The aim was to find which of 14 crystals that contain molybdenum has a formation energy of −1.3669 eV/atom to within 0.0600 eV/atom. Candidates were calculated one after another with the unnamed code at the PBEsol level. The mean nearest-neighbour distance of each candidate, as known from earlier calculations, is listed in the following table.

| candidate | structure | mean nearest-neighbour distance (Å) |
|---|---|---|
| LiTa2Mo | Heusler | 2.7433 |
| Pt2WMo5 | P-4m2 | 2.5511 |
| Ti3Ni2Mo | P4/mmm | 2.6025 |
| TaV2MoC4 | C2/m | 2.0809 |
| Mo2P3 | P-6m2 | 2.3145 |
| WMo | Fd-3m | 2.7218 |
| WMoN2 | Cm | 2.1425 |
| TiCu2Mo | P-6m2 | 2.6397 |
| ZrNb2Co7Mo3 | R3m | 2.4784 |
| Pt9Mo | P-6m2 | 2.7296 |
| Hf3MoN4 | P-6m2 | 2.2120 |
| TiNbMo2 | Heusler | 2.7371 |
| TiAlWMo | F-43m | 2.7077 |
| HfNbVMoO8 | Pmmm | 1.9906 |

Candidates were selected with the help of earlier results for crystals that contain molybdenum, which show that a larger mean nearest-neighbour distance mostly coincides with a higher formation energy.

1. The first candidate was TiNbMo2, for which a formation energy of −0.0986 eV/atom was obtained.
2. As the value was too high, Mo2P3 was taken next because of its smaller mean nearest-neighbour distance of 2.3145 Å. A value of −0.6407 eV/atom was obtained.
3. This result is too high, so a crystal with a smaller mean nearest-neighbour distance was chosen next: HfNbVMoO8, whose mean nearest-neighbour distance is 1.9906 Å. It gave −2.5344 eV/atom.
4. A straight line through the last two results put the target at a mean nearest-neighbour distance of about 2.1903 Å. Of the candidates left, Hf3MoN4 came nearest, at 2.2120 Å, and gave −1.3944 eV/atom.

With −1.3944 eV/atom, Hf3MoN4 satisfies the target of −1.3669 eV/atom, and the search was concluded after four runs.